Calculations with PBEsol in VASP 6.6.1 were used to determine at which biaxial strain in the (111) plane the volume per atom of Be4TeO7 (F-43m) comes to 9.167 Å³, within 0.010 Å³. Runs are available at -1.5, -1, -0.5 and 0 % and at no other settings, which means the setting in question can only be one of these.

The initial run is made at -1.5 % and gives 8.960 Å³. It is known that stretching a crystal usually gives it more volume. With the current value too low, this pointed the search toward -0.5 %, and the run there gave 9.095 Å³.

A linear estimate from the last two results places the target near +0.03 %. The closest setting available is 0 %, where the value is 9.162 Å³. This lies within the tolerance, so the search ends here after three runs.